### Which value of the biaxial strain in the (100) plane brings WMoO6 (I4/mmm) to the wanted in-plane stress

I wanted to find the biaxial strain in the (100) plane at which WMoO6 (I4/mmm) has an in-plane stress of -2.986 GPa (tolerance 0.600 GPa), so I ran Quantum ESPRESSO with PBEsol at several settings. I can't choose the setting freely. The runs can be done at -1.5, -0.75, +0.75 and +1.5 % and at no other values.

The first calculation was at +0.75 %. It came out at 2.754 GPa. The last result was too high, and since more stretching needs more tensile stress, -1.5 % was the sensible next setting. That run gave -6.361 GPa. A linear estimate from the two latest runs gives about -0.67 %. The nearest available setting is -0.75 %, and there the result was -3.018 GPa. This is close enough to -2.986 GPa, and the search ended with that run.